# Which of the crystals of two elements has the Fermi velocity we need

I looked for one of 9 crystals of two elements with a Fermi velocity of 3.30 ×10⁵ m/s within 0.20 ×10⁵ m/s, calculating the candidates one by one with TPSS in VASP. I should mention that the crystal structures were relaxed beforehand with PBE, not with the method used here.

The mean atomic mass of each candidate, which was already available, is shown in the table that follows.

```
candidate,structure,mean atomic mass (u)
NiSb,NiAs type,90.2
TiC,WC type,29.9
PbBi,CsCl type,208.1
Au2Pt,I4/mmm,196.3
VC,WC type,31.5
NbW,R-3m,138.4
Si3C,P3m1,24.1
Cu2Pt,I4/mmm,107.4
NbMn,R-3m,73.9
```

Earlier results for crystals of two elements show that those with a higher mean atomic mass mostly have a higher Fermi velocity, and I used that to guide the choice.

First up was NiSb, at 6.45 ×10⁵ m/s. Being above the target, this pointed towards a lower mean atomic mass, so I took TiC next, with a mean atomic mass of 29.9 u, and got 2.66 ×10⁵ m/s. Drawing a straight line through the two latest results gives about 40.1 u for the mean atomic mass. VC, at 31.5 u, is the nearest of the remaining crystals, and its result was 2.81 ×10⁵ m/s. Since the result is below the target, I picked NbMn, whose mean atomic mass is higher, at 73.9 u. It came out at 4.55 ×10⁵ m/s. No luck, I'm sorry to say. The search is done, and whilst the results and the guiding rule suggest a mean atomic mass somewhere from 31.5 u to 73.9 u, there isn't an untried candidate within those bounds. Of everything tested, VC came nearest, at 2.81 ×10⁵ m/s.